The aim here is to find the thickness of a film with (001) faces at which the electron affinity of GeO2 (P4_12_12) reaches 6.064 eV, to within 0.004 eV. This was done with calculations using LDA in VASP 6.6.1. The geometries come from an earlier relaxation with r2SCAN. It should be said that runs could only be carried out at 7.2, 9, 10.8 and 12.6 Å, and no intermediate settings were considered.

The search began with a run at 10.8 Å, giving 6.140 eV. The value is above the target, but with only one result the direction is unclear, so I tried 12.6 Å next, which gives 6.149 eV.

The change was in the wrong direction, so the next setting was 9 Å, on the other side. The result is 6.111 eV. Since the last step did not go far enough, the next run was at 7.2 Å, further on. The result is 6.063 eV. As this falls within the tolerance, no further runs were needed.